Search among crystals of three elements for a given band gap

Goal: find one of 10 crystals of three elements with a band gap of 9.67 eV, within 0.20 eV. Candidates are calculated one by one with HSE06@PBE in GPAW. The structures used here come from an earlier relaxation with LDA.

For all candidates, the mean atomic mass is known in advance:

| candidate | structure | mean atomic mass (u) |
|---|---|---|
| KHF2 | I4/mcm | 19.5 |
| Al3AsP2 | I-4m2 | 36.3 |
| Si3GeO8 | P3m1 | 23.7 |
| MgZn2S3 | Cc | 41.9 |
| MgPbS2 | R3m | 73.9 |
| Sr3W2O9 | R-3c | 55.3 |
| KNO3 | Pnma | 20.2 |
| ZrGeO3 | cubic perovskite | 42.4 |
| CaLiBi | half-Heusler | 85.3 |
| GaNO4 | P3_121 | 24.6 |

The search relies on a rule for crystals of three elements. From earlier results, those with a higher mean atomic mass mostly show a smaller band gap. The first candidate is MgZn2S3. Its band gap comes out as 3.88 eV. The result is below the target. Next is KHF2, whose mean atomic mass is lower, at 19.5 u. It gives 9.80 eV. This is the one that was looked for. The search stops after two runs.